One candidate at a time, PBE calculations in VASP give the volume per atom of 14 crystals of space group F-43m, until one reaches 30.6 Å³ within 0.6 Å³. The table lists the known mean atomic mass of every candidate.

```
candidate   mean atomic mass (u)
SrCaDySbO6                 50.80
Mn22WB6                    50.25
ZrHfAlCu                   90.06
MnNiRhGe                   72.29
BaAlCuH6                   25.99
GaNiCuPt                   96.76
SrLaAgTeO6                 55.80
Ho4MgCo                   123.83
YFeNi4O8                   36.25
GaAlAs2                    61.64
La4MgMn                   105.81
NaTiTlF6                   43.25
InCu2Ag                    87.45
AgAu2Sn                   155.13
```

Among crystals of space group F-43m, a higher mean atomic mass has mostly gone with a larger volume per atom in earlier results. The search uses this as a guide.

1. GaAlAs2 comes first and gives 23.6 Å³.
2. The result is too low. Next is La4MgMn, whose mean atomic mass is higher (105.81 u), giving 30.9 Å³.

This is within tolerance of the target, 30.6 Å³, so this crystal is the one sought. The search took two runs.